## Biaxial strain in the (001) plane required for a given band gap of NiWO4 (P2/c)

Calculations with r2SCAN in VASP determine which biaxial strain in the (001) plane brings the band gap of NiWO4 (P2/c) to 1.601 eV, within 0.010 eV. Only the settings -1.5, -0.75, 0, +0.75 and +1.5 % are accessible to the calculations.

The first run, at 0 %, gives 1.653 eV. Too high. A second run at -1.5 % is needed to see which way the value moves. It gives 1.512 eV. A straight line through the last two runs reaches the target at about -0.55 %. The nearest available setting is -0.75 %, which gives 1.594 eV. The value is within the tolerance. The search ends.